Aim of this series: the biaxial strain in the (0001) plane giving LaAgSO (P3m1) a density of 5.372 g/cm³ within 0.010 g/cm³, found from runs with PBE in VASP 6.6.1. The runs were limited to -1.6, -0.8, 0, +0.8 and +1.6 %. No other settings were possible.

The first run, at 0 %, gave 5.475 g/cm³. The value so far was too high. Since stretching a crystal usually lowers its density, the next run used +0.8 %, on the side this pointed to, and gave 5.402 g/cm³. The change went toward the target but did not reach it. A run further on, at +1.6 %, gave 5.332 g/cm³. The search ended without a match. The target, 5.372 g/cm³, lay between the results for +0.8 % and +1.6 %, two neighbouring settings, yet both missed it by more than the tolerance. +0.8 % came closest at 5.402 g/cm³. Linear interpolation put the target at roughly +1.14 %.